The task is to pick from 13 crystals that contain tin the one whose volume per atom is 14.77 Å³, to within 0.70 Å³. Each candidate in turn is calculated with SevenNet-l3i5, using SevenNet. The mean atomic mass is already known for each candidate.

| candidate | structure | mean atomic mass (u) |
|---|---|---|
| Sn2SeS | R-3m | 87.1 |
| MgAl4SnO8 | F-43m | 27.1 |
| KLaSn2O6 | I-42m | 51.1 |
| Li2Ag2Sn2Sb3As | Fmm2 | 90.7 |
| SnSiO4 | Pmn2_1 | 35.1 |
| Cu5AuSn6 | P-3m1 | 102.2 |
| Zn2Sn2SeS3 | P3m1 | 67.9 |
| Cs2SnI3Cl3 | R3m | 96.8 |
| HfGe2SnO8 | P2 | 47.5 |
| SiSn | NiAs type | 73.4 |
| Al2SnPbO6 | I-42m | 47.6 |
| BaTi2SnO6 | Amm2 | 44.8 |
| FeSnPb | Ima2 | 127.3 |

For crystals that contain tin, earlier results show that a higher mean atomic mass mostly goes with a larger volume per atom. This guides the choice.

1. Starting with SnSiO4, we obtain 10.19 Å³.
2. The result falls short of the target, so a higher mean atomic mass is needed. KLaSn2O6 has 51.1 u and gives 13.73 Å³.
3. That is too low. So we take a crystal with a higher mean atomic mass: Zn2Sn2SeS3, at 67.9 u. It gives 27.24 Å³.

This search found nothing. The target was 14.77 Å³. Read with the search rule, the results so far put the mean atomic mass of the wanted crystal between 51.1 u and 67.9 u. No remaining candidate has a mean atomic mass in that range. The nearest result was 13.73 Å³, for KLaSn2O6.